Calculations with PBEsol in the unnamed code are used to find a suitable pressure for NaOH (Cmcm). The target is a band gap of 2.80 eV. The tolerance is 0.05 eV. Calculations are restricted to the settings -1, 0, 0.3, 0.7, 1.5, 3, 5 and 10 GPa.

At 0 GPa, the first run gives 2.99 eV. The value is too high. One run is not enough to know which way to go. A second run at 3 GPa provides this. It gives 3.30 eV. The linear estimate through the two latest points is -1.84 GPa. Rounded to an available setting, this is -1 GPa. The calculation there gives 2.82 eV. The result matches the target of 2.80 eV within the tolerance. No further runs are needed.